Here are 12 crystals of three elements. We want one whose formation energy comes to −0.91 eV/atom, within 0.06 eV/atom. Candidates are calculated one after another with LDA in VASP 6.6.1.

For each candidate, the mean nearest-neighbour distance comes from earlier calculations. They are listed below.

| candidate | structure | mean nearest-neighbour distance (Å) |
|---|---|---|
| Ga2InSb3 | I-4m2 | 2.661 |
| LaSc3C | Pm-3m | 2.504 |
| TaPt2Si3 | Pmc2_1 | 2.445 |
| NiRuSi2 | P2_1 | 2.354 |
| Cd5Te3Se2 | R-3m | 2.871 |
| Fe3Co2Ni | P4/mmm | 2.391 |
| TiCdN2 | I-42d | 1.988 |
| ZrSi2O6 | C222 | 1.651 |
| Mg5ZnS6 | R3 | 2.371 |
| CoRhRu2 | P2/m | 2.593 |
| LiBiSe2 | P4mm | 2.666 |
| AlIn2P3 | P3m1 | 2.434 |

Past calculations on crystals of three elements point to a trend. A larger mean nearest-neighbour distance mostly comes with a higher formation energy. This guides the choice of candidates.

1. The first calculation is for LiBiSe2. It yields −0.66 eV/atom.
2. The result is too high. The next pick is LaSc3C, with a smaller mean nearest-neighbour distance of 2.504 Å. It returns −0.10 eV/atom.
3. Against expectation, the result for LaSc3C drifts away from the target. So the mean nearest-neighbour distance is only part of the picture. The search carries on. To lower the result, a candidate with a smaller mean nearest-neighbour distance was selected, namely NiRuSi2 (2.354 Å). It gave −0.68 eV/atom.
4. That is too high, so the next candidate should have a smaller mean nearest-neighbour distance. The choice is TiCdN2, whose mean nearest-neighbour distance is 1.988 Å. It gives −0.91 eV/atom.

This crystal matches −0.91 eV/atom closely enough. The search is over.